Of 12 crystals that contain manganese, the aim was to identify one with a mean nearest-neighbour distance of 2.49 Å, to within 0.01 Å. The mean nearest-neighbour distance was obtained with PET-OMat-S in UPET, candidate by candidate.

The following table lists the known mean atomic mass of each candidate.

| candidate | mean atomic mass (u) |
|---|---|
| Mn2FeCo (F-43m) | 56.2 |
| MnHg (CsCl type) | 127.8 |
| Ti3TaMn4 (Fmmm) | 68.0 |
| Mn2AlAgO4 (I-42m) | 38.6 |
| Mn3Ni8Pt (P4/mmm) | 69.1 |
| MnMo3 (R-3m) | 85.7 |
| Mn4Ga5Ni (P4/mmm) | 62.7 |
| Mn3Fe3Pt2 (P-4m2) | 90.3 |
| Mn3Zn4W (P4/mmm) | 76.3 |
| MnFe2Co5Pt2 (P4mm) | 85.1 |
| HfMnGe (P-62m) | 102.0 |
| MnPdSi (P-62m) | 63.1 |

In selecting candidates, I relied on the trend found earlier for crystals that contain manganese: those with a higher mean atomic mass mostly showed a larger mean nearest-neighbour distance. The calculation for Mn3Fe3Pt2, the first candidate, gave 2.63 Å. To bring the value down, the search moved to a lower mean atomic mass: Mn3Zn4W, with 76.3 u, gave 2.61 Å. The result was too high. A candidate with a lower mean atomic mass was therefore chosen, Mn4Ga5Ni at 62.7 u, and it gave 2.60 Å. Since the result was too high, the next candidate was chosen with a lower mean atomic mass. This was Mn2FeCo (56.2 u), which gave 2.45 Å. No candidate was found to meet the requirement. From the computed values and the search rule, the mean atomic mass of the wanted crystal was expected to lie between 56.2 u and 62.7 u. None of the candidates not yet calculated fell there. The best result remained 2.45 Å, obtained for Mn2FeCo, after four runs in total.